The search is for a crystal among 11 crystals of space group I-4m2 whose elastic constant C13 is 49.3 GPa within 1.0 GPa. Calculations with r2SCAN in VASP 6.6.1 are done for one candidate at a time. For each candidate, mean nearest-neighbour distance is already known from earlier calculations and is listed here:

| candidate | mean nearest-neighbour distance (Å) |
|---|---|
| AlIn2N3 | 2.0389 |
| Ga2InAs3 | 2.4956 |
| Al2GaSb3 | 2.6695 |
| In3As2N | 2.4384 |
| Sc2AgAsSe2 | 2.6019 |
| Al3As2N | 2.2135 |
| Si2Ge | 2.3790 |
| Cd2HgTe3 | 2.8409 |
| Mg3Hg2S5 | 2.4840 |
| Al3AsP2 | 2.3896 |
| Ga3As2N | 2.2472 |

The choice was guided by a trend seen in earlier results for crystals of space group I-4m2: a larger mean nearest-neighbour distance mostly comes with a lower elastic constant C13.

For Ga3As2N, taken as the first candidate, 66.8 GPa is obtained.

As the result is above the target, Al3AsP2 was chosen next for its larger mean nearest-neighbour distance (2.3896 Å). This gives 63.5 GPa.

To bring the result down, Ga2InAs3 was tried, having a larger mean nearest-neighbour distance of 2.4956 Å. It gives 48.9 GPa.

With the target of 49.3 GPa matched within tolerance, the search ends at this crystal after three runs.